This search varies the biaxial strain in the (0001) plane for ZrTe2 (CdI2 type). The target is a volume per atom of 28.07 Å³, give or take 0.05 Å³. The calculations use PBE+D3(BJ) in VASP. The settings available for runs are -0.75, 0, +0.75 and +1.5 %, and no others.

A run at 0 % comes first. It gives 28.36 Å³. The current value is too high. The next setting follows from physics, because stretching a crystal usually gives it more volume. We choose −0.75 %. It yields 28.04 Å³. The result lies within the tolerance. No further runs are needed. Interpolated, the point where the value equals 28.07 Å³ lies near −0.680 %.